To find where the minimum direct gap of LiSiBO4 (I-4) comes to 9.052 eV, within 0.010 eV, we vary the biaxial strain in the (001) plane and calculate each setting with HSE06@PBE in GPAW. The atomic positions and cell shapes are relaxed beforehand with PBEsol. Only the settings -0.8, 0, +0.8 and +1.6 % are available for calculation.

Starting at 0 %, we get 8.992 eV. Too low. To find the direction, we add a run at -0.8 % and obtain 9.057 eV.

The value falls inside the tolerance around the target, which ends the search after two runs. To reach precisely 9.052 eV, interpolation between the runs suggests a setting of about -0.738 %.